### Finding the strain along [11-20] under uniaxial stress at which TiZn2 (P6_3/mmc) reaches a set volume per atom

I want the strain along [11-20] under uniaxial stress at which TiZn2 (P6_3/mmc) has a volume per atom of 15.181 Å³, to within 0.008 Å³. The runs are PET-OMat-S calculations in UPET. I can only run the calculations at -1.5, -1, -0.5 and 0 %.

Run 1, at 0 %, gives 15.197 Å³. The value so far is too high. Since stretching a crystal usually gives it more volume, I moved to -1 %, which gives 15.116 Å³.

The results at -1 % and 0 % bracket the target. I try -0.5 %, in between, and get 15.155 Å³. No setting reaches 15.181 Å³ within the tolerance. The neighbouring settings -0.5 % and 0 % give results on either side of it, but neither is close enough. The closest is 0 %, at 15.197 Å³. A straight line between the two results reaches 15.181 Å³ at about -0.19 %.